For Y2GaInO6 (R3), the aim is a mean nearest-neighbour distance of 2.044 Å, within 0.003 Å. The pressure is varied, and each setting is calculated with PBEsol in Quantum ESPRESSO. No settings other than 0, 4, 8, 12 and 16 GPa can be run.

The initial run is made at 12 GPa and gives 2.027 Å. So far the value is too low. The relevant fact is that pressure usually brings the atoms closer together. Accordingly, 4 GPa is tried next. Its result is 2.058 Å. Drawing a straight line through the two latest points places the target near 7.6 GPa. The run is made at 8 GPa, the nearest available setting, and gives 2.042 Å. This result is within the tolerance. No further run is needed.